# Finding the share of Sb replaced by P that gives Al2SbAs (R3m) a chosen lattice parameter c

For Al2SbAs (R3m), the question is at which share of Sb replaced by P the lattice parameter c reaches 7.268 Å, within 0.020 Å. Calculations with PBEsol in VASP 6.6.1 answer it one run at a time. Only the following settings can be computed: 0, 33.3, 66.7 and 100 %.

The search opens at 100 %, with a result of 6.829 Å.

The first run already used a setting at one end of the available range, and its result came out too low. That leaves only settings on one side to try, so the next run uses 33.3 %. It gives 7.104 Å.

That was a move in the right direction, though it fell short. Going further, to 0 %, gives 7.272 Å.

This result is within the tolerance, which brings the search to an end.